Among 9 crystals that contain arsenic, one with a maximum zone-centre phonon frequency without LO shift of 195.57 cm⁻¹ within 8.00 cm⁻¹ is searched for. Each candidate is calculated in turn with PBE+D3(BJ) using the unnamed code.

The mean atomic mass, already known for each candidate, is listed below.

```
candidate,structure,mean atomic mass (u)
Cd2AsI,R3m,106.7
ZnCuAsBr,R3m,70.9
Cd2AsCl,R3m,83.8
AlBAsN,P-6m2,31.7
AsCl5,P2_1/c,42.0
As2S3,C2/m,49.2
SbAsTe2Se,R3m,106.2
Cd2AsI,P3m1,106.7
Cd2AsBr,R3m,94.9
```

In choosing among the candidates, use is made of the observation that, for crystals that contain arsenic, a higher mean atomic mass mostly goes with a lower maximum zone-centre phonon frequency without LO shift.

Cd2AsBr is calculated first, giving 207.56 cm⁻¹. Too high. A higher mean atomic mass is chosen next, that of SbAsTe2Se (106.2 u), which yields 197.89 cm⁻¹. The search among the crystals ends here, since this one fulfils the condition.